Which of 12 crystals of three elements has a maximum zone-centre phonon frequency without LO shift of 176.3 cm⁻¹, within 30.0 cm⁻¹? The maximum zone-centre phonon frequency without LO shift is calculated with SevenNet-l3i5 in SevenNet, one candidate at a time.

Table of mean nearest-neighbour distances for the candidates, taken from earlier calculations:

\begin{tabular}{lrr}
\hline
candidate & structure & mean nearest-neighbour distance (Å) \\
\hline
Co2NiCu & I4/mmm & 2.4643 \\
RbAgCl2 & P-3m1 & 2.9825 \\
HfCo4Mo & F-43m & 2.5168 \\
CaCuO2 & P4/mmm & 2.0810 \\
ZrSnTe3 & R3m & 2.8167 \\
CoNi6Pd & P4/mmm & 2.4894 \\
Rh3OsB8 & Amm2 & 1.9766 \\
Si3CO8 & Fmm2 & 1.5114 \\
SrCd2P2 & P-3m1 & 2.7600 \\
CoNiB2 & Pmn2\_1 & 1.9436 \\
CoCuPt & P3m1 & 2.5379 \\
HgPtSi & half-Heusler & 2.6744 \\
\hline
\end{tabular}

Guide for the search: among crystals of three elements, the mean nearest-neighbour distance and the maximum zone-centre phonon frequency without LO shift have mostly moved in opposite directions in earlier results, a larger mean nearest-neighbour distance going with a lower maximum zone-centre phonon frequency without LO shift.

The first crystal calculated is CoNiB2, giving 687.2 cm⁻¹. Result above target. Next candidate CoCuPt, whose mean nearest-neighbour distance of 2.5379 Å is larger. It gives 299.2 cm⁻¹. A straight line through the last two results puts the target at a mean nearest-neighbour distance of about 2.7261 Å. Nearest of those left is SrCd2P2, at 2.7600 Å, and it gives 234.1 cm⁻¹. From a linear estimate the target should lie at a mean nearest-neighbour distance of about 2.9572 Å. The nearest candidate still untried is RbAgCl2, at 2.9825 Å, which gives 171.5 cm⁻¹. This is the crystal sought (target 176.3 cm⁻¹). Search stopped after four runs.